At which pressure does the mean nearest-neighbour distance of HfSnPb2O6 (P4/mmm) reach 2.1418 Å, within 0.0030 Å? We answer this with PBEsol calculations in VASP 6.6.1. We can run the calculations only at 0, 5, 10, 15 and 20 GPa.

Our first run uses 0 GPa and returns 2.2069 Å. So far the result is too high. We know that pressure usually brings the atoms closer together, so the next run uses 5 GPa and gives 2.1872 Å. Fitting a straight line to the last two runs puts the target near 16.5 GPa. We take 15 GPa, the closest setting, which yields 2.1541 Å. The linear estimate from the last two runs points to about 18.7 GPa, so we run the nearest setting, 20 GPa, and get 2.1398 Å. This meets the target of 2.1418 Å within the tolerance, which ends the search after four runs.